For In2O3 (R-3c), the share of In replaced by Al is varied until the band gap comes to 1.8 eV within 0.1 eV, with each run calculated by LDA in FLEUR MaX-R8.1. All structures come from an earlier relaxation with PBE. The available settings are 0, 25, 50, 75 and 100 %, and runs at settings in between are not possible.

A first run at 100 % comes out at 5.8 eV. Starting from an end setting gave a result that is too high. The search therefore proceeds in the one direction left open, to 50 %, where the result is 2.2 eV. That step went the right way but not far enough, so the next run is at 0 %. It gives 0.8 eV. Next, 25 % is chosen as the setting nearest to 36 %, where a straight line through the last two runs meets the target. It gives 1.5 eV. Neither 25 % nor 50 % is close enough, although these neighbouring settings give results on either side of 1.8 eV. Of the two, 25 % is closer, at 1.5 eV. A linear estimate between them reaches the target at roughly 36 %.

All of the runs mentioned above appear in the following table, in the order they were carried out.

<table>
<tr><th>share replaced (%)</th><th>band gap (eV)</th></tr>
<tr><td>100</td><td>5.8</td></tr>
<tr><td>50</td><td>2.2</td></tr>
<tr><td>0</td><td>0.8</td></tr>
<tr><td>25</td><td>1.5</td></tr>
</table>